### Finding the biaxial strain in the (0001) plane at which Al3Ga3SbAs5 (P3m1) reaches a target mean nearest-neighbour distance

The target for Al3Ga3SbAs5 (P3m1) is a mean nearest-neighbour distance of 2.474 Å, within 0.001 Å. The setting to find is the biaxial strain in the (0001) plane, and PBEsol calculations in GPAW are used for it. The available settings are -2, -1, 0, +1 and +2 %, and no others.

The search begins at +2 %, with a result of 2.481 Å. The value so far is too high. Since stretching a crystal usually moves its atoms apart, the next setting to try is 0 %. It gives 2.474 Å. That matches 2.474 Å within the tolerance, so no more runs are needed.